This search looked for a formation energy of -0.5305 eV/atom, within 0.0700 eV/atom, among 9 crystals of space group P1. The formation energy was computed candidate by candidate with PBEsol in GPAW. Earlier calculations had already given the volume per atom for every candidate. These values are shown in the table.

```json
[
  {"candidate": "Ge2BiSbTe5", "volume per atom (Å³)": 30.429},
  {"candidate": "Ta2SbAsO8", "volume per atom (Å³)": 13.040},
  {"candidate": "AlGa3Te2Se2S2", "volume per atom (Å³)": 26.690},
  {"candidate": "Ta3VO10", "volume per atom (Å³)": 11.561},
  {"candidate": "YScAl2N4", "volume per atom (Å³)": 10.762},
  {"candidate": "TiSi2GeN4O2", "volume per atom (Å³)": 13.613},
  {"candidate": "Ga4TeSe2S3", "volume per atom (Å³)": 23.956},
  {"candidate": "Ga4Te3Se2S", "volume per atom (Å³)": 27.286},
  {"candidate": "ZnCd3Si2Ge2O12", "volume per atom (Å³)": 9.580}
]
```

The choice of candidates followed a trend seen in earlier results for crystals of space group P1: where the volume per atom was larger, the formation energy was mostly higher as well. The first candidate was YScAl2N4, with a calculated formation energy of -1.4567 eV/atom. Since the value fell short of the target, Ga4TeSe2S3 was chosen for its larger volume per atom of 23.956 Å³. Its result was -0.5493 eV/atom. This was the crystal sought, and the search for -0.5305 eV/atom ended after two runs.